At which strain along [0001] under uniaxial stress does AlGaInN3 (P3m1) have a minimum direct gap of 2.03 eV, within 0.02 eV? To find out, we run HSE06@PBE calculations in GPAW 26.7.0 at several settings. The crystal structures had been relaxed beforehand with a different method, PBEsol. Here the available settings are -2.4, -1.2, 0, +1.2 and +2.4 %, and results exist for no others.

We begin at 0 % and obtain 1.94 eV.

The result falls short of the target, and one run cannot tell us which way to go. A second run at -1.2 % gives 2.03 eV. This meets the target of 2.03 eV within the tolerance, which ends the search.